The question here is at which pressure the lattice parameter a of ZnSiN2 (R3m) reaches 2.9987 Å, within 0.0020 Å. We answer it with PBEsol+D3 calculations in SIESTA. The choice is limited to 0, 3, 6 and 9 GPa. Runs at other settings are not possible.

At 3 GPa, the first calculation gives 3.0291 Å. The result so far is too high, and pressure usually shortens the lattice parameters. On that basis the search continues with 6 GPa, which returns 3.0139 Å. Drawing a straight line through the last two results, we expect the target at about 9.0 GPa. The nearest setting we can use is 9 GPa, and it gives 2.9983 Å. This is within the tolerance, so the search ends here.